Using CP2K with PBEsol, we search for the share of Se replaced by Te that brings the formation energy of GaIn5Se6 (single layer) to -0.259 eV/atom within 0.009 eV/atom. The accessible settings are restricted to 0, 16.7, 66.7, 83.3 and 100 %.

The first run, at 16.7 %, gives -0.402 eV/atom. Since the result is too low and a single run fixes no direction, 66.7 % is tried next and gives -0.302 eV/atom. Linear estimation puts the target at about 88 %. The nearest setting available is 83.3 %, giving -0.259 eV/atom. This is within tolerance, and the search ends.